This section searches 11 crystals of space group Pmm2 for a band gap of 1.409 eV within 0.060 eV, calculating one candidate after another with PBE in Quantum ESPRESSO 7.5. Values of mean atomic mass, already known for all candidates, are as follows.

```json
[
  {"candidate": "CoNiCuIr", "mean atomic mass (u)": 93},
  {"candidate": "Ga2In2SbAsP2", "mean atomic mass (u)": 78},
  {"candidate": "Ag3Pd3Sn2", "mean atomic mass (u)": 110},
  {"candidate": "Al3GaAsP3", "mean atomic mass (u)": 40},
  {"candidate": "SiGe", "mean atomic mass (u)": 50},
  {"candidate": "AlGaAsN", "mean atomic mass (u)": 46},
  {"candidate": "Sc2AlGaIn2N6", "mean atomic mass (u)": 42},
  {"candidate": "NaAgGeO3", "mean atomic mass (u)": 42},
  {"candidate": "TaNb3CN3", "mean atomic mass (u)": 64},
  {"candidate": "Al3GaAs2P2", "mean atomic mass (u)": 45},
  {"candidate": "Y2ScAsN4", "mean atomic mass (u)": 44}
]
```

Earlier results for crystals of space group Pmm2 show that those with a higher mean atomic mass mostly have a smaller band gap. This guides the choice of the next candidate.

1. The first candidate is Ag3Pd3Sn2, with a band gap of 0.000 eV.
2. Too low. Next: SiGe, with a lower mean atomic mass (50 u). Result: 0.515 eV.
3. The value is below the target, which calls for a lower mean atomic mass. Al3GaAsP3, at 40 u, gives 1.444 eV.

This is the crystal sought. The search is complete after three runs.